### Finding a wanted elastic constant C44 within crystals that contain silicon

Among 11 crystals that contain silicon, one with an elastic constant C44 of 112.27 GPa, within 4.00 GPa, was sought. Candidates were calculated one after another with SevenNet-l3i5 in SevenNet. The table below records the formation energy of each candidate, taken from earlier calculations.

\begin{tabular}{lrr}
\hline
candidate & structure & formation energy (eV/atom) \\
\hline
Si3Ge5Sn2 & R3m & 0.051 \\
Si6SnC & P-42m & 0.199 \\
Mn2Ni4HgSi & R-3m & -0.159 \\
SiGeSn2 & P-4m2 & 0.069 \\
FeSi & P2\_13 & -0.555 \\
Hf2V2SiGe & P4mm & -0.689 \\
ZrHfIn2Si2 & P-3m1 & -0.027 \\
Si6SnPb & P-42m & 0.259 \\
Cd3SiO & Pm-3m & -0.005 \\
Si3N4 & I-43d & -1.043 \\
NbVSi3C5 & P3m1 & -0.046 \\
\hline
\end{tabular}

Earlier results for crystals that contain silicon showed that those with a higher formation energy mostly had a lower elastic constant C44. This trend guided the choice of candidates.

The first candidate was Mn2Ni4HgSi, with a calculated elastic constant C44 of 22.78 GPa. Below target, so the search moved to a lower formation energy: Hf2V2SiGe (-0.689 eV/atom) gave 62.45 GPa. Too low. A lower formation energy was sought, and Si3N4, at -1.043 eV/atom, gave 209.29 GPa. The search, aimed at 112.27 GPa, stopped with no candidate left to try in the indicated range. The data collected and the rule guiding the search put the formation energy of the wanted crystal between -1.043 eV/atom and -0.689 eV/atom. The closest value obtained was 62.45 GPa, for Hf2V2SiGe.